Finding the right strain along [0001] under uniaxial stress for the volume per atom of AlCuO2 (R-3m)

Which strain along [0001] under uniaxial stress puts the volume per atom of AlCuO2 (R-3m) at 9.979 Å³, allowing 0.010 Å³ either way? Runs with PET-MAD-S 1.6 in UPET 0.3.1 provide the answer. The calculations could be run only at -2, -1, 0, +1 and +2 %.

The first run, at 0 %, gives 9.916 Å³.

A known effect guides the next step: stretching a crystal usually gives it more volume. The value so far is too low. So the search moves to +1 %. That run gives 9.976 Å³.

This result is close enough to the target of 9.979 Å³. The search is over after two runs.